The band gap of crystals of space group I-4: finding a match to a target

The target is a band gap of 0.8 eV, within 0.1 eV, among 10 crystals of space group I-4. Each candidate is calculated separately with PBEsol in SIESTA. The table lists the volume per atom of each candidate from earlier calculations.

| candidate | volume per atom (Å³) |
|---|---|
| LiH2N | 7.686 |
| BAsO4 | 11.318 |
| TiSnS4 | 24.932 |
| AgPbBO4 | 13.986 |
| AgGeBO4 | 11.949 |
| LiGaSiSe4 | 24.495 |
| LaPS4 | 20.757 |
| YPS4 | 21.937 |
| CaMgW2Se8 | 25.615 |
| ScPS4 | 21.096 |

In earlier results for crystals of space group I-4, volume per atom and band gap mostly move in opposite directions, a larger volume per atom coming with lower values of band gap. The next candidate is chosen accordingly.

The first candidate is LiH2N, with a band gap of 3.2 eV.

This is above the target. A candidate with a larger volume per atom should help, and LaPS4 has one, at 20.757 Å³. Its result is 1.3 eV.

Linear estimate from the last two results: a volume per atom of about 24.197 Å³. Next is LiGaSiSe4, nearest at 24.495 Å³, giving 2.5 eV.

The step to LiGaSiSe4 went away from the target despite the rule of thumb. Since the volume per atom is not all that counts, the search goes on. A larger volume per atom is needed, and CaMgW2Se8 (25.615 Å³) is calculated next, returning 0.0 eV.

A straight line through the last two results puts the target at a volume per atom of about 25.257 Å³. Of the crystals left, TiSnS4 comes nearest (24.932 Å³), and it gives 0.8 eV.

This crystal is the one looked for, found after five runs.